Finding a crystal with a target formation energy among crystals of space group P4/mmm

We have 10 crystals of space group P4/mmm and want one with a formation energy of -3.03 eV/atom, give or take 0.09 eV/atom. Each candidate gets its own r2SCAN+rVV10 calculation in the unnamed plane-wave code. Earlier work has calculated the mean nearest-neighbour distance for all candidates. The table lists them.

<table>
<tr><th>candidate</th><th>mean nearest-neighbour distance (Å)</th></tr>
<tr><td>Al5Fe3</td><td>2.435</td></tr>
<tr><td>TaPb2BiO6</td><td>2.219</td></tr>
<tr><td>Ca3CdO4</td><td>2.354</td></tr>
<tr><td>K2SnPbBr6</td><td>3.130</td></tr>
<tr><td>Ca3HgO4</td><td>2.362</td></tr>
<tr><td>AlRh2W</td><td>2.601</td></tr>
<tr><td>K2PdCl4</td><td>2.565</td></tr>
<tr><td>Sn2Pb2TeSe2S</td><td>2.998</td></tr>
<tr><td>SrTi3O6</td><td>2.071</td></tr>
<tr><td>Ca3ZnO4</td><td>2.215</td></tr>
</table>

In earlier results for crystals of space group P4/mmm, candidates whose mean nearest-neighbour distance is larger mostly have a formation energy that is higher. This guides which one the search tries.

1. K2SnPbBr6 goes first, with a formation energy of -1.44 eV/atom.
2. Since the value lies above the target, we choose AlRh2W for its smaller mean nearest-neighbour distance, 2.601 Å. Its result is -0.64 eV/atom.
3. The value for AlRh2W moves the wrong way. Other factors besides the mean nearest-neighbour distance are at work, so we keep searching. To bring the value down, we try SrTi3O6, with a mean nearest-neighbour distance of 2.071 Å, which is smaller. It returns -3.08 eV/atom.

The result meets the target of -3.03 eV/atom, so this crystal is the answer.